# Adjusting the biaxial strain in the (100) plane to set the density of BAsC2 (Pmm2)

At which biaxial strain in the (100) plane does the density of BAsC2 (Pmm2) reach 5.05 g/cm³, within 0.01 g/cm³? Calculations with PET-MAD-S 1.6 in UPET answer this. Calculations are available only at the following settings: -1, 0, +1 and +2 %.

The search starts at 0 %, where the calculation gives 5.00 g/cm³.

It helps here to recall that stretching a crystal usually lowers its density. The value obtained so far is too low, so the next run uses -1 %, on the side this indicates, and yields 5.05 g/cm³. With this result inside the tolerance, the search is complete. It took two runs.